Candidates for a target electron–phonon coupling constant among crystals of four elements

Objective: identify which of 10 crystals of four elements has an electron–phonon coupling constant of 0.248, within 0.020. The electron–phonon coupling constant is calculated with r2SCAN in the unnamed plane-wave code, one candidate at a time. For each candidate, Drude plasma energy is already available from earlier calculations:

```json
[
  {"candidate": "TaWSi2Ge2", "structure": "Amm2", "Drude plasma energy (eV)": 4.45},
  {"candidate": "TaNb2MoC2", "structure": "P3m1", "Drude plasma energy (eV)": 4.08},
  {"candidate": "InAuPdSn", "structure": "P3m1", "Drude plasma energy (eV)": 7.14},
  {"candidate": "SrCuAuGe2", "structure": "I-4m2", "Drude plasma energy (eV)": 5.69},
  {"candidate": "TiTaCN", "structure": "R3m", "Drude plasma energy (eV)": 6.80},
  {"candidate": "ZrTaCN", "structure": "R3m", "Drude plasma energy (eV)": 6.72},
  {"candidate": "SrMg2InSn", "structure": "I4mm", "Drude plasma energy (eV)": 4.02},
  {"candidate": "Ta2NbCN2", "structure": "Pm", "Drude plasma energy (eV)": 3.62},
  {"candidate": "VWSi2Ge2", "structure": "Amm2", "Drude plasma energy (eV)": 3.79},
  {"candidate": "ZrTiCN", "structure": "R3m", "Drude plasma energy (eV)": 6.10}
]
```

Earlier results for crystals of four elements show that a higher Drude plasma energy mostly goes with a larger electron–phonon coupling constant. This guides the choice among crystals of four elements.

First run: InAuPdSn, giving 0.731.

The last value is too high. Moving to a lower Drude plasma energy, the next candidate is VWSi2Ge2, with 3.79 eV. It gives 0.209.

Joining the last two results by a straight line gives a Drude plasma energy of roughly 4.04 eV for the target. The closest candidate left is SrMg2InSn, with 4.02 eV. It gives 0.206.

The value for SrMg2InSn is further from the target than before, which the rule of thumb does not predict. Other factors besides the Drude plasma energy apply, and the search proceeds. Since the value falls short of the target, TaWSi2Ge2 is chosen next for its higher Drude plasma energy of 4.45 eV. Result: 0.246.

This crystal satisfies the requirement, so no further candidates are checked. Total: four runs.